The aim here is to find the biaxial strain in the (0001) plane at which TiSiC2 (P6_3mc) has a volume per atom of 11.866 Å³, to within 0.030 Å³, using PBE in SIESTA 5.4.2. The choice is restricted to the settings -3, -2, -1 and 0 %, since runs are possible at these values only.

The first run, at 0 %, gives 11.942 Å³. It is well established that stretching a crystal usually gives it more volume. With the current value too high, the sensible next choice is -1 %, and it yields 11.806 Å³. No available setting works here. The neighbouring settings -1 % and 0 % bracket the target of 11.866 Å³, yet both miss it by more than the tolerance. The closest result comes from -1 %, at 11.806 Å³. Drawing a straight line between the two results puts the target at roughly -0.6 %.